At which biaxial strain in the (10-10) plane does Zr3CN (R3c) reach a volume per atom of 14.59 Å³, within 0.03 Å³? This is determined by calculations with LDA in CP2K. The data set contains runs at -1, 0, +1 and +2 % and at no other settings.

Run 1: 0 %, result 14.26 Å³. +1 % is chosen next. The value so far is too low, and stretching a crystal usually gives it more volume. The run with +1 % gives 14.43 Å³. A linear estimate based on the last two runs gives +1.9 %. The closest available setting is +2 %. It yields 14.60 Å³. That lies within the tolerance, so no further runs are made.